Tuning the minimum direct gap of CdS (zinc blende) by means of the thickness of a film with (110) faces

The aim here is to find the thickness of a film with (110) faces at which CdS (zinc blende) has a minimum direct gap of 1.73 eV, within 0.01 eV, using PBEsol calculations in Quantum ESPRESSO. Calculations can be carried out only at 6.2, 8.2, 10.3 and 12.4 Å, so any answer is restricted to these settings.

We start at 12.4 Å, which gives 1.45 eV. With the first run at the limit of the range giving too low a value, the remaining settings all lie on one side of it. Of these, 8.2 Å is taken next. The result is 1.64 eV. Since the value has moved towards the target but not reached it, 6.2 Å is tried next, with a result of 1.73 eV. As this falls within the tolerance, the search is complete after three runs.